The search covers 12 crystals that contain sodium for a density of 2.81 g/cm³ ± 0.20 g/cm³. Each candidate is calculated separately with PET-OMat-S in UPET. Mean atomic mass is already known for each candidate:

| candidate | structure | mean atomic mass (u) |
|---|---|---|
| NaAuSe | P4/nmm | 99.6 |
| Na2Ni3P2Cl2 | C2/c | 39.4 |
| Na5YSe2S2 | P2_1 | 42.6 |
| NaBiTe2 | P4/mmm | 121.8 |
| NaLi2TiCuSe4 | P-42m | 51.6 |
| NaY3TeSeS3 | P-6 | 65.8 |
| Na2Zn2SeC | P4mm | 44.6 |
| NaAu5 | P6/mmm | 168.0 |
| NaInSe2 | R-3m | 73.9 |
| NaLiGaH2 | I4mm | 20.3 |
| NaLiAl2Se4 | C222_1 | 50.0 |
| NaLiTaNbSe6 | Cm | 77.8 |

The choice is guided by earlier results for crystals that contain sodium: where the mean atomic mass is higher, the density is mostly higher as well.

Starting with NaLi2TiCuSe4, the calculated density is 3.41 g/cm³. To bring the value down, Na5YSe2S2 (mean atomic mass 42.6 u, so lower) is tried: 2.69 g/cm³. The result lies within the tolerance, so the search stops at this crystal.